Choice of a crystal with a prescribed density from crystals of space group Pm-3m that contain phosphorus

Among 8 crystals of space group Pm-3m that contain phosphorus, one with a density of 3.660 g/cm³, within 0.080 g/cm³, was sought by calculating candidates in sequence with CP2K and LDA. For all candidates the mean atomic mass is known beforehand, as shown here.

| candidate | mean atomic mass (u) |
|---|---|
| YP6 | 39.2 |
| Cr3GaP | 51.3 |
| Ca3PCl3 | 36.8 |
| Sc4As3P | 54.4 |
| Sc4AsP3 | 43.5 |
| Al4As3P | 45.5 |
| Al4AsP3 | 34.5 |
| Ca3PN | 33.0 |

The choice was guided by earlier results for crystals of space group Pm-3m that contain phosphorus, in which a higher mean atomic mass mostly came with a higher density. I began with YP6, which gave 2.680 g/cm³. The value was too low. Al4As3P has a higher mean atomic mass (45.5 u) and gave 4.384 g/cm³. A straight line through the last two results put the target at a mean atomic mass of about 42.8 u. Of the remaining candidates, Sc4AsP3 came nearest (43.5 u) and gave 4.001 g/cm³. I found no crystal that meets the target of 3.660 g/cm³. Judging by the values obtained and by the rule used to choose candidates, the sought crystal would have a mean atomic mass from 39.2 u to 43.5 u. None of the candidates not yet computed lies in this interval. Of those computed, Sc4AsP3 came closest, with 4.001 g/cm³.